# Finding the number of layers at which MoS2 (P6_3/mmc) reaches a set ionisation energy

I search for the number of layers that gives MoS2 (P6_3/mmc) an ionisation energy of 5.70 eV (tolerance 0.03 eV), calculating with HSE06@PBE in GPAW. Structure relaxation was done earlier, with rev-vdW-DF2. Runs are possible at 1, 2, 3 and 4 layers only, so I have to work with those points.

Starting point: 4 layers, giving 5.51 eV. My first run was at one end of the range of settings, and its value came out too low. That leaves only settings on one side, so I ran 3 layers next. It gives 5.57 eV. The step went the right way but fell short. At 2 layers, further on, I get 5.70 eV. That is inside the tolerance, and I need no further runs.